The pressure is sought at which the lattice parameter c of TaNbMo2S8 (P-6m2) comes to 23.11 Å, to within 0.04 Å. Runs use PBE+D3(BJ) with GPAW. The entries for this crystal cover 0, 1, 2 and 4 GPa and no other settings.

The search begins at 0 GPa with a result of 23.95 Å. The current result is too high, and pressure usually shortens the lattice parameters. The search therefore moves to 1 GPa. This gives 23.68 Å. A linear estimate through the last two points gives about 3.1 GPa, so the next run is at 4 GPa. It yields 23.09 Å. The result lies within the tolerance, and the search stops here.